Search among crystals that contain lutetium for a target band gap

This entry searches 11 crystals that contain lutetium for a band gap of 1.154 eV within 0.200 eV. Each candidate is calculated in turn with PBEsol in VASP 6.6.1. Earlier calculations give the formation energy of each candidate, listed below.

| candidate | structure | formation energy (eV/atom) |
|---|---|---|
| Lu2InN3 | P-3m1 | -1.2500 |
| LaLuYScO6 | R3 | -3.5346 |
| LuCrO3 | Pnma | -2.9542 |
| LuCl3 | P6_3/m | -2.2308 |
| LuIr | CsCl type | -0.8877 |
| LuAu4 | I4/m | -0.5999 |
| LuVIn | Fmm2 | 0.0148 |
| LuRe6Sn6 | P6/mmm | 0.2084 |
| LuYAl2O6 | Fm-3m | -3.3104 |
| KLuCdH6 | P3m1 | -0.0854 |
| Lu2Pd2Sn | P4/mbm | -0.9181 |

The candidates are crystals that contain lutetium. Earlier results for crystals that contain lutetium indicate that a higher formation energy mostly comes with a smaller band gap, and this guides which candidate is tried.

The search begins with LuVIn, whose band gap comes out at 0.000 eV. The next candidate, Lu2Pd2Sn, has a lower formation energy of -0.9181 eV/atom and gives 0.000 eV. Too low: the search moves to a lower formation energy, choosing LuCl3 (-2.2308 eV/atom). The result is 3.752 eV. A linear estimate through the last two points gives a formation energy of about -1.3218 eV/atom, so Lu2InN3, at -1.2500 eV/atom, is next. It yields 1.058 eV. With this result the crystal meets the target of 1.154 eV, after four runs in all.